The aim is to find the pressure that brings the mean nearest-neighbour distance of WMoO6 (P4/mmm) to 1.8914 Å, to within 0.0010 Å. Calculations use PBEsol in VASP 6.6.1. We can run at 0, 2.5, 5 and 10 GPa only.

At 0 GPa, the first result is 1.8979 Å. The value so far is too high. Since pressure usually brings the atoms closer together, the next run uses 5 GPa, which gives 1.8847 Å.

Next, a linear estimate: about 2.5 GPa. The nearest available setting is 2.5 GPa, and it gives 1.8911 Å. That is close enough to the target of 1.8914 Å, and the search stops here.